The question is which thickness of a film with (10-11) faces brings the density of states near the Fermi level of Ti (P6/mmm) to 1.056 states/eV per atom, within 0.030 states/eV per atom. Calculations with r2SCAN+rVV10 in the unnamed plane-wave code answer it. The available settings are limited to 6.8, 11.4, 15.9 and 20.5 Å.

Run 1 at 11.4 Å yields 1.264 states/eV per atom. Since the value is too high and a single run gives no direction, the next run is at 20.5 Å. Result: 1.053 states/eV per atom. This meets the target of 1.056 states/eV per atom within tolerance, so no further runs are needed.